Finding a crystal with the right Young's modulus among crystals of three elements

Among 10 crystals of three elements, which one has a Young's modulus of 125 GPa, within 6 GPa? We calculate the Young's modulus one candidate at a time with MACE-MPA-0 in MACE.

Each candidate's volume per atom is already known from earlier calculations, and the table below lists them:

| candidate | structure | volume per atom (Å³) |
|---|---|---|
| FeCoNi | I4mm | 11.282 |
| GaIn3Sb4 | Amm2 | 34.485 |
| Hf2SiN4 | Imma | 11.646 |
| GaIn3As4 | Pm-3m | 22.450 |
| GaPd2Sb | Pmn2_1 | 18.249 |
| DyTaO4 | P2/c | 12.600 |
| Co3Cu3Sn2 | Pmm2 | 13.494 |
| HfTi2O5 | Cm | 12.189 |
| Hg4SeS3 | P3m1 | 28.081 |
| Zr7Pb2O16 | R-3 | 13.335 |

Earlier results for crystals of three elements show that a larger volume per atom mostly goes with a lower Young's modulus, and we use that to pick the next candidate.

The first candidate is Zr7Pb2O16, with a Young's modulus of 188 GPa.

We're above the target, so we pick GaIn3As4, whose volume per atom of 22.450 Å³ is larger. That gives 74 GPa.

Following a straight line through the last two results lands at a volume per atom near 18.372 Å³. GaPd2Sb, at 18.249 Å³, is the nearest remaining match, and it gives 83 GPa.

We're below the target, so we pick Co3Cu3Sn2, whose volume per atom of 13.494 Å³ is smaller. That gives 126 GPa.

That settles it: this crystal is the one we were looking for.